Search among crystals of space group Pnnm that contain tin for a target volume per atom

A crystal with a volume per atom of 20.4 Å³, to within 0.2 Å³, is to be found among 9 crystals of space group Pnnm that contain tin. Each candidate is calculated in turn with PBEsol in VASP. The following table gives the known mean atomic mass of each candidate.

```
candidate  mean atomic mass (u)
SnC                        65.4
PtSn2                     144.2
SiSn                       73.4
CuAgSn2                   102.2
CoPdSn2                   100.7
AgAuSn2                   135.6
CoNiSn2                    88.8
CuPdSn2                   101.8
CuAuSn2                   124.5
```

Earlier results for crystals of space group Pnnm that contain tin show that those with a higher mean atomic mass mostly have a larger volume per atom. This was used to guide the choice of candidates. CoPdSn2 is calculated first. A volume per atom of 18.2 Å³ is obtained. With the result too low, CuAuSn2 is taken next, as its mean atomic mass of 124.5 u is higher. It gives 20.5 Å³. The target of 20.4 Å³ is matched within the tolerance by this crystal, and the search was closed after two runs.